## Setting the volume per atom of CrCoPt2O4 (P-1) by means of biaxial strain in the (010) plane

Runs with PBEsol in the unnamed plane-wave code are used to find the biaxial strain in the (010) plane at which CrCoPt2O4 (P-1) reaches a volume per atom of 10.653 Å³. A deviation of up to 0.010 Å³ is accepted. Calculations are available only at 0, +0.8, +1.6 and +2.4 %.

Run 1 is at +0.8 % and gives 10.502 Å³. A result that is too low calls for a change of setting. The change is chosen because stretching a crystal usually gives it more volume. +1.6 % is taken next. It yields 10.576 Å³. A linear estimate from the last two runs puts the target near +2.43 %. The closest setting that can be used is +2.4 %. The run there gives 10.652 Å³. The target of 10.653 Å³ is reached within the tolerance. The search ends after three runs.

Below, each run appears as one row. The rows follow the order in which the runs were made.

| strain (%) | volume per atom (Å³) |
|---|---|
| 0.8 | 10.502 |
| 1.6 | 10.576 |
| 2.4 | 10.652 |